We search among 10 crystals of space group P-3m1 for one with a volume per atom of 26.6 Å³ within 0.6 Å³, computing one candidate at a time with PBE in VASP. The mean atomic mass is already known for every candidate. The table lists it:

| candidate | mean atomic mass (u) |
|---|---|
| Mg2Si3N | 24 |
| Y2SiF2 | 49 |
| Li2Se3 | 50 |
| V3H2 | 31 |
| Ga2SeS2 | 57 |
| Rb2GeBr6 | 80 |
| Ca2B3 | 23 |
| As3Te2 | 96 |
| In3SbTe2 | 120 |
| Si2Te4S | 86 |

Among crystals of space group P-3m1, a higher mean atomic mass mostly goes with a larger volume per atom, according to earlier results. We use this to pick the next candidate.

We start with In3SbTe2. The calculation gives 30.2 Å³.

This is too high, so we take a crystal with a lower mean atomic mass next: As3Te2, whose mean atomic mass is 96 u. It gives 27.1 Å³.

With its value inside the tolerance around the target of 26.6 Å³, this crystal completes the search after two runs.